Finding the share of Al replaced by Ga that gives Al3SbAs2 (Imm2) a chosen lattice parameter b

For Al3SbAs2 (Imm2) I look for the share of Al replaced by Ga at which the lattice parameter b comes to 12.3461 Å, within 0.0020 Å, using r2SCAN calculations in the unnamed code. Keep in mind that the only settings I am able to compute are 0, 16.7, 50, 83.3 and 100 %.

The first run, at 83.3 %, gives 12.3561 Å. Too high, then. I do not yet know which way to move, so I try 50 %, which gives 12.3738 Å.

Wrong direction, then. At 100 %, on the other side, the result is 12.3472 Å. This is close enough to the target of 12.3461 Å, and the search ends after three runs.